I looked for the isotropic strain that gives MgSe (rock salt) an energy above the undeformed crystal of 9 meV/atom, allowing 2 meV/atom either way. The calculations use r2SCAN in the unnamed code. The available runs cover -3, -2.5, -2, -1.5, -1 and −0.5 % and nothing in between.

The first run, at −1 %, gives 4 meV/atom. With the value too low, I used what is known from physics: the energy rises as the crystal is deformed further. That pointed me to −2 %, and the run gave 16 meV/atom. The runs at −2 % and −1 % bracket the target. Next is −1.5 %, between the two: 9 meV/atom. This result meets the target within the tolerance, and three runs were enough.

For reference, here are all the runs from this entry, in the order they were made.

```
strain (%)	energy above the undeformed crystal (meV/atom)
-1	4
-2	16
-1.5	9
```